Goal: among 11 crystals of space group R-3m, find one whose shear modulus is 40.87 GPa within 1.00 GPa. Method: PET-OMAD-S calculations in UPET, one candidate after another.

The following table gives the mean nearest-neighbour distance of the candidates, taken from earlier calculations.

```
candidate   mean nearest-neighbour distance (Å)
RbLuSe2                                   2.961
Mg8Te3Se4S                                2.768
Ni3Pb2O2                                  2.103
Nb5Al2C3                                  2.309
Li                                        3.052
TlSbTe2                                   3.131
Ca4Cu2PbBi                                3.111
CuAg                                      2.684
CsYS2                                     2.915
Mg3ZnSe4                                  2.690
VAuO2                                     2.122
```

For crystals of space group R-3m, earlier results give a useful rule: when the mean nearest-neighbour distance is larger, the shear modulus is mostly lower. The choice below follows this rule.

Starting with Mg8Te3Se4S, we obtain 37.00 GPa.

Too low. Following the rule of thumb, we pick Mg3ZnSe4, with a smaller mean nearest-neighbour distance of 2.690 Å. The result is 37.45 GPa.

The result is below the target. The next choice is a crystal with a smaller mean nearest-neighbour distance: CuAg, at 2.684 Å. It gives 41.45 GPa.

This matches the target of 40.87 GPa within the tolerance, so this crystal is the one we are looking for.